## Which of the crystals of space group Pmm2 that contain tin comes closest to a target minimum optical phonon frequency

Among 11 crystals of space group Pmm2 that contain tin, which one reaches a minimum optical phonon frequency of 47.37 cm⁻¹, within 2.00 cm⁻¹? Candidates are calculated one by one with PET-OMat-S in UPET. Based on earlier calculations, the candidates have the following bulk modulus:

```json
[
  {"candidate": "Ni2Cu3AgSn2", "bulk modulus (GPa)": 116},
  {"candidate": "Zn3Pt3Sn2", "bulk modulus (GPa)": 91},
  {"candidate": "Cu5PdSn2", "bulk modulus (GPa)": 109},
  {"candidate": "InNiCuSn", "bulk modulus (GPa)": 79},
  {"candidate": "GeSnPbC", "bulk modulus (GPa)": 51},
  {"candidate": "InAg6Sn", "bulk modulus (GPa)": 70},
  {"candidate": "GaCuAg5Sn", "bulk modulus (GPa)": 79},
  {"candidate": "Co3Ni3Sn2", "bulk modulus (GPa)": 158},
  {"candidate": "Ni5PdSn2", "bulk modulus (GPa)": 160},
  {"candidate": "Si3Sn4Pb", "bulk modulus (GPa)": 44},
  {"candidate": "Cu3Ag3GeSn", "bulk modulus (GPa)": 89}
]
```

The choice is guided by a trend seen in earlier results for crystals of space group Pmm2 that contain tin: a higher bulk modulus mostly goes with a higher minimum optical phonon frequency.

1. A first run on Si3Sn4Pb yields 29.83 cm⁻¹.
2. To bring the value up, InAg6Sn is next, as its bulk modulus is higher (70 GPa). The result is 43.50 cm⁻¹.
3. With the last result too low, GaCuAg5Sn follows (bulk modulus 79 GPa, which is higher), and it gives 46.77 cm⁻¹.

It falls within the tolerance, so the crystal has been found.